## A target maximum atomic spin moment among crystals that contain platinum

This part records a search among 14 crystals that contain platinum for a maximum atomic spin moment of 0.88 μB, within 0.10 μB. Each candidate was calculated on its own with PBE in VASP. I took the crystal structures as relaxed with PBEsol and did not relax them again.

Each candidate's density of states near the Fermi level is known from earlier calculations and is given in the following table.

| candidate | DOS within 0.2 eV of the Fermi level (states/eV per atom) |
|---|---|
| Fe3CoPt2 (P3m1) | 1.16 |
| CoNiPt2 (Cm) | 1.17 |
| Mn2FePd4Pt (Pmm2) | 0.81 |
| Co5CuPt2 (P3m1) | 0.88 |
| FeCo2Pt (Pmmm) | 0.97 |
| Ni2Pt (Immm) | 1.46 |
| Fe2Ni3Pt3 (P4mm) | 0.89 |
| NiPt2 (CdI2 type) | 1.45 |
| CoPt (P4/mmm) | 1.08 |
| FeNiPdPt (Pmmm) | 0.88 |
| Ni3Pd2Pt3 (Pmmm) | 1.59 |
| CoNiPt (Imm2) | 0.94 |
| MnGaPt (P6_3/mmc) | 0.58 |
| Fe2NiPt (Cmmm) | 0.62 |

Among crystals that contain platinum, the earlier calculations mostly pair a higher density of states near the Fermi level with a smaller maximum atomic spin moment. I applied this rule only to crystals that contain platinum when choosing the next candidate.

I started with Fe3CoPt2, whose maximum atomic spin moment came out as 2.75 μB.

To bring the value down, I turned to a crystal with a higher density of states near the Fermi level. That was Ni3Pd2Pt3, at 1.59 states/eV per atom, which gave 0.74 μB.

A linear estimate from the last two results points to a density of states near the Fermi level of about 1.56 states/eV per atom. Among those left, Ni2Pt with 1.46 states/eV per atom comes closest, and its result was 0.69 μB.

With Ni2Pt the value moved away from the target, which the rule of thumb did not predict. The density of states near the Fermi level is not the whole story, and I continued. To bring the value up, I turned to a crystal with a lower density of states near the Fermi level. That was NiPt2, at 1.45 states/eV per atom, which gave 0.84 μB.

This crystal is the one I was looking for, so the search ends here.